Problem: find the share of P replaced by Sb for which the mean nearest-neighbour distance of B2PN (P3m1) equals 1.7401 Å within a tolerance of 0.0050 Å. Calculations use PBE in CP2K. Consider only 0, 33.3, 66.7 and 100 %, since runs at any other setting are not possible here.

At 66.7 %, the calculation yields 1.7715 Å. The value is above the target, and a single point gives no direction. We therefore try 100 %, which gives 1.8011 Å.

The line through the two most recent results meets the target at roughly 31 %. Rounded to an available setting, this is 33.3 %, giving 1.7392 Å. This meets the target of 1.7401 Å within the tolerance. The search ends after three runs.